The thickness of a film with (100) faces that gives ZnSiN2 (Pna2_1) a chosen surface energy

For ZnSiN2 (Pna2_1), the surface energy depends on thickness of a film with (100) faces. The aim is a value of 2.052 J/m², within 0.010 J/m². The calculations are done with PBEsol in VASP 6.6.1. The settings at which a calculation may be performed are restricted to 5.2, 7.9, 10.5 and 13.1 Å.

The first result is 2.091 J/m². It comes from the run at 13.1 Å. The first value was too high. It came from a setting at the end of the range. Every other setting lies on the same side. We try 7.9 Å and get 2.052 J/m². The target is 2.052 J/m², and this is within the tolerance. We stop here.